At which biaxial strain in the (11-20) plane does AlBP2 (P3m1) reach a mean nearest-neighbour distance of 2.0992 Å, within 0.0010 Å? We determine this by PET-OMat-S calculations with UPET. For this question, only the settings -1, -0.5, 0, +0.5 and +1 % are open to us in the runs.

At 0 %, the first calculation gives 2.0940 Å.

Known from physics: stretching a crystal usually moves its atoms apart. With the current value too low, the search moves to +0.5 % and obtains 2.0987 Å.

Since this value is within the tolerance, we stop here, after two runs.